## Finding a crystal with a given band gap among crystals of space group R3m

Our task is to find, among 10 crystals of space group R3m, a crystal with a band gap of 3.22 eV, within 0.10 eV. Each candidate is calculated in turn with mBJ, using VASP 6.6.1. Before these calculations were made, the crystal structures had been relaxed with a different method, HSE06.

We already know the mean atomic mass of all the candidates, and it is given in the following table.

```
candidate	mean atomic mass (u)
KNbO3	36
SiC	20
GeTe	100
NbAg3Te3Se	110
RbNbO3	45
Zn4CdSe3S2	67
GePb3Te4	151
BaSrTi2O6	42
InGaZnO4	45
Ge3PbTe4	117
```

Earlier results for crystals of space group R3m show that those with a higher mean atomic mass mostly have a smaller band gap, and this guides our choice among the candidates. For the first candidate, GeTe, the band gap comes to 0.62 eV. To raise the result, a candidate with a lower mean atomic mass is selected: KNbO3 (36 u), giving 3.33 eV. A straight line through the last two results puts the target at a mean atomic mass of about 39 u. Of the crystals left, BaSrTi2O6 comes nearest, with 42 u, and it gives 3.27 eV. Since this is within the tolerance of the target, this crystal is the one we were looking for.